### Finding the thickness of a film with (001) faces that gives RbBr (rock salt) the wanted minimum direct gap

At which thickness of a film with (001) faces does the minimum direct gap of RbBr (rock salt) reach 4.02 eV, within 0.01 eV? To answer this I ran calculations with LDA (VWN) in FLEUR. The structures were not relaxed in these calculations but had been relaxed with PBEsol before. As it stands, we can compute results at 6.8, 10.2, 13.6 and 17 Å and at no other settings.

The first run, at 13.6 Å, gave 4.05 eV.

This value is too high. As one run does not show which way to go, I tried 6.8 Å next, which gave 4.19 eV.

The direction was wrong. A run on the other side, at 17 Å, gave 4.02 eV.

As this is within the tolerance, no further runs were needed. The search took three runs in total.